The task in this entry is to find, among 11 crystals that contain cadmium, one whose formation energy is −1.97 eV/atom within 0.07 eV/atom. Each candidate is calculated separately with MACE-MPA-0 in MACE. The volume per atom of each candidate is known from earlier calculations and is listed below.

<table>
<tr><th>candidate</th><th>volume per atom (Å³)</th></tr>
<tr><td>CdPb2Se3 (P-3m1)</td><td>27.773</td></tr>
<tr><td>ZrCd (P4/nmm)</td><td>22.328</td></tr>
<tr><td>Cd4Se3S (Pm-3m)</td><td>22.998</td></tr>
<tr><td>Cd3TeSe2 (Cmc2_1)</td><td>32.339</td></tr>
<tr><td>BeCd3O4 (Cm)</td><td>13.949</td></tr>
<tr><td>HfCd4SnO8 (P2/m)</td><td>13.290</td></tr>
<tr><td>ZnCdCu2O4 (Pm)</td><td>13.052</td></tr>
<tr><td>Mn2CdTe3 (P-6m2)</td><td>26.133</td></tr>
<tr><td>SrCd2P2 (P-3m1)</td><td>24.350</td></tr>
<tr><td>HfCd4SiO8 (P2/m)</td><td>12.464</td></tr>
<tr><td>CdZnS2 (P3m1)</td><td>23.142</td></tr>
</table>

For crystals that contain cadmium, earlier results show that a higher formation energy mostly comes with a larger volume per atom. This guides my choice among the candidates.

A first calculation, for BeCd3O4, gives a formation energy of −1.41 eV/atom. To bring the value down I take HfCd4SiO8, whose volume per atom of 12.464 Å³ is smaller. It yields −1.98 eV/atom. The search is complete after two runs, since this is the crystal sought.